Among 9 crystals of space group R3, we look for one whose mean nearest-neighbour distance equals 2.10 Å within 0.01 Å. VASP calculates the mean nearest-neighbour distance at the rev-vdW-DF2 level for one candidate at a time.

Below, the table shows the mean atomic mass already available for all candidates.

| candidate | mean atomic mass (u) |
|---|---|
| TiPtMoSe6 | 90.30 |
| Ti3VO6 | 29.05 |
| CuAuReCl6 | 73.27 |
| Cr2Cl3F3 | 33.42 |
| CrCoBr3Cl3 | 57.12 |
| ScAlCl6 | 35.58 |
| Mn2P2Se3S3 | 50.49 |
| TiPbCl6 | 58.47 |
| Ni2Sb2Se3S3 | 69.40 |

Earlier results for crystals of space group R3 show that a higher mean atomic mass mostly goes with a larger mean nearest-neighbour distance. This guides the choice of the next candidate.

The first calculation, for Ni2Sb2Se3S3, returns a mean nearest-neighbour distance of 2.44 Å.

Above target. Next comes Ti3VO6, with a lower mean atomic mass (29.05 u), and the result is 1.99 Å.

A straight line through the last two results puts the target at a mean atomic mass of about 38.91 u. The closest remaining candidate is ScAlCl6, at 35.58 u, and it gives 2.36 Å.

A linear estimate places the target at about 30.99 u in mean atomic mass, so we run Cr2Cl3F3, whose mean atomic mass of 33.42 u is nearest. The result is 2.10 Å.

That value meets the target, which identifies this crystal and ends the search.